At what biaxial strain in the (010) plane does the minimum direct gap of Al2GaInO6 (Cm) reach 2.630 eV, within 0.030 eV? Calculations with PBEsol in Quantum ESPRESSO answer this. The choice of settings is fixed. Calculations can be done at 0, +1.5, +3 and +4.5 %, and at no other values.

At 0 %, the first run gives 2.779 eV.
At the end of the range, the first run gave a value that is too high. That leaves settings on one side only. Next is +3 %, which gives 2.486 eV.
The linear estimate from the last two runs is +1.5 %. Nearest to that is +1.5 %, which gives 2.649 eV.
That is close enough to 2.630 eV. The search stops after three runs.

The next table collects the runs described above. Their order is the order in which they were made.

| strain (%) | minimum direct gap (eV) |
|---|---|
| 0 | 2.779 |
| 3 | 2.486 |
| 1.5 | 2.649 |